Which of 11 crystals of space group P-6 reaches a volume per atom of 12.74 Å³, within 0.20 Å³? To answer this, the volume per atom is computed with PBE+U in VASP for one candidate at a time. For all candidates the mean atomic mass is known in advance, as the following table shows.

```
candidate	mean atomic mass (u)
Gd5Ni9As4P3	81.3
Eu2Ni9Cu3P7	59.0
Gd2Co12P7	59.0
Gd2Ni12As4P3	67.2
Gd2Mn9Cr3As7	70.9
EuTmCo12As7	73.9
Eu2Co3Cu9As7	75.1
GdTmCo12P7	59.5
NdEuNi12P7	58.0
EuPb6Br2F12	84.9
Eu2Ni12As4P3	66.7
```

The choice is guided by earlier results for crystals of space group P-6, where the volume per atom is mostly larger when the mean atomic mass is higher.

Starting the search, Gd2Ni12As4P3 is calculated first and gives 13.36 Å³. This is too high, so the next candidate should have a lower mean atomic mass. The choice is Eu2Ni12As4P3, whose mean atomic mass is 66.7 u, and it gives 13.65 Å³. Against the rule of thumb, the result for Eu2Ni12As4P3 lies further from the target than before, so the mean atomic mass does not account for everything. The search proceeds. Since the result lies above the target, a crystal with a lower mean atomic mass is taken next: Eu2Ni9Cu3P7, at 59.0 u, which gives 13.16 Å³. With the last result too high, NdEuNi12P7 is chosen next for its lower mean atomic mass of 58.0 u. Its calculation gives 12.73 Å³. This crystal is therefore the one the search was looking for, and the search ends after four runs.